Calculations with PBE in the unnamed code serve to locate the pressure at which AlNi (CsCl type) reaches a volume per atom of 11.87 Å³, within 0.03 Å³. The available settings were limited to 0, 0.3, 3 and 10 GPa.

A first run is made at 0 GPa and gives 12.11 Å³.

With the value too high, the choice of the next setting follows from the fact that pressure lowers the volume per atom. It is 3 GPa, with a result of 11.88 Å³.

This is within the tolerance, and the search ends after two runs.